Picking a crystal by band gap from films that contain gallium

Question: which of the 9 films that contain gallium has a band gap of 3.43 eV, within 0.06 eV? I calculate the band gap with PBE in VASP 6.6.1, one candidate at a time.

Earlier calculations give the following mean nearest-neighbour distance for the candidates:

| candidate | crystal structure | film | mean nearest-neighbour distance (Å) |
|---|---|---|---|
| AlGa2SbP2(100) | I-4m2 | 4.1 Å | 2.36 |
| Al3Ga3Sb3As2P(10-10) | P31m | 12.5 Å | 2.49 |
| ScGaO3(100) | C2/m | 12.7 Å | 1.90 |
| Li2GaPTe(110) | P4/mmm | 10.2 Å | 2.54 |
| Ga2AsP(100) | Pmn2_1 | 7.9 Å | 2.38 |
| GaInS3(10-10) | R32 | 7.4 Å | 2.38 |
| Y2GaSn2As(010) | Amm2 | 4.4 Å | 2.88 |
| AlGaInP3(010) | Cm | 8.0 Å | 2.39 |
| AlGaSbP(11-20) | P3m1 | 4.1 Å | 2.40 |

Among films that contain gallium, a larger mean nearest-neighbour distance has mostly gone with a smaller band gap in earlier results, so I let the mean nearest-neighbour distance guide my choice.

I start with Y2GaSn2As(010): 0.00 eV.

Since the value is too low, I pick ScGaO3(100), whose mean nearest-neighbour distance is smaller at 1.90 Å. Result: 3.40 eV.

This is the crystal sought. Search finished after two runs.